For AlP (zinc blende), which strain along [110] under uniaxial stress brings the band gap to 1.17 eV, within 0.02 eV? We calculate it with PBEsol, using Quantum ESPRESSO. The available runs are at -4.5, -3, -1.5 and 0 % only.

Starting from 0 %, we obtain 1.45 eV.
The first run used an end of the available range and gave a value above the target. Only settings on one side remain, so -1.5 % is run next. It gives 1.31 eV.
A linear estimate through the last two runs points to about -3.0 %. We run the nearest setting, -3 %, and obtain 1.16 eV.
That is inside the tolerance. No further runs are needed.